**Matching a target effective electron mass within crystals that contain silicon**

The task is to find, among 13 crystals that contain silicon, one with an effective electron mass of 0.74 mₑ to within 0.02 mₑ. I run mBJ in VASP for one candidate after another. The crystal structures used here had been relaxed beforehand with PBEsol. I list below the known band gap of the candidates, as obtained in earlier calculations.

```
candidate       structure  band gap (eV)
Mg2SiSnN4             I-4            3.3
Si3GeSeN4O             P1            4.5
SiGeSn2O8             I-4            3.4
HfSi2Ge2Sn3O16         C2            3.8
HfSiGePbO8             P2            2.7
Si4SnC5              Imm2            1.7
ZnCdSi2O6              Cm            3.0
HfSiC2             P6_3mc            1.7
HfSi2SnO8            Immm            4.0
ZrSi2SnO8           I-4m2            4.5
Sc2SiGeO7              Cm            5.9
Si2SnCO8             Immm            3.8
ZnSiN2               R-3m            3.7
```

I choose the next candidate using a trend seen earlier for crystals that contain silicon: where the band gap is larger, the effective electron mass is mostly larger as well.

First I calculate ZnCdSi2O6 and get 0.41 mₑ.

Since this falls short, the next candidate should have a larger band gap. I choose SiGeSn2O8, at 3.4 eV, and get 0.30 mₑ.

With SiGeSn2O8 the result went the wrong way, which shows that the band gap is not the only factor. I carry on. Because the result was too low, the search turned to a larger band gap. HfSi2SnO8, with a band gap of 4.0 eV, gave 0.40 mₑ.

The result is below the target. Next is Si3GeSeN4O, with a larger band gap of 4.5 eV, which gives 0.75 mₑ.

With this crystal the search is complete after four runs.